# Screening crystals that contain niobium for a target density of states near the Fermi level

This search covers 14 crystals that contain niobium. We seek a density of states near the Fermi level of 0.357 states/eV per atom within 0.030 states/eV per atom. Each candidate is calculated in turn with PBE in CP2K. For each candidate, the volume per atom is known from earlier calculations. The values are as follows.

| candidate | structure | volume per atom (Å³) |
|---|---|---|
| TaNbTe5 | Pm | 36.451 |
| HfNbSe4 | P-4m2 | 22.873 |
| NbWSe4 | Cmmm | 22.797 |
| Ta3Nb3Al2 | Pmm2 | 17.617 |
| NbWCN | Pmm2 | 10.791 |
| ZrHf2NbN4 | Cmmm | 11.472 |
| HfNbVN3 | Imm2 | 10.539 |
| NbW2Mo | Imm2 | 16.500 |
| TaNbP2 | Pmmn | 16.224 |
| Li4NbO4 | I4/m | 11.059 |
| NbAlRu2 | Heusler | 14.770 |
| TiNbSiC | P4/mmm | 13.668 |
| TiNbAl3NiRu4 | Amm2 | 14.202 |
| TaNbN2 | Pmm2 | 10.877 |

In earlier results for crystals that contain niobium, a higher density of states near the Fermi level mostly comes with a larger volume per atom. Candidates are chosen with this in mind.

The first candidate is TaNbTe5. Its density of states near the Fermi level comes out at 0.764 states/eV per atom. This is too high, so a crystal with a smaller volume per atom is next: HfNbSe4, with 22.873 Å³. It gives 0.872 states/eV per atom. HfNbSe4 breaks the rule of thumb. Its result lies further from the target. Other factors besides volume per atom matter. The search continues. Since the value is too high, we try TiNbSiC. Its volume per atom of 13.668 Å³ is smaller. The result is 0.451 states/eV per atom. A straight line gives about 11.613 Å³ for the volume per atom. Among the remaining crystals, ZrHf2NbN4 (11.472 Å³) is nearest. The result is 0.370 states/eV per atom. The tolerance is met. The search is complete after four runs.